Using the unnamed code with r2SCAN+D3(BJ), runs at several settings were made to find the strain along [001] under uniaxial stress at which the uniaxial stress of TiO2 (Pnma) is -1.97 GPa, within 0.20 GPa. Only the settings -2.4, -1.2, +1.2 and +2.4 % were available for the runs.

The first run, at +2.4 %, gives 1.93 GPa. It is known that more stretching needs more tensile stress. As the current value was too high, this pointed towards -1.2 %, and that run returned -1.02 GPa. The last two runs give a straight line that meets the target at roughly -2.4 %, and the run at the closest available setting, -2.4 %, gives -2.05 GPa. This meets the target of -1.97 GPa within the tolerance, which brought the search to an end.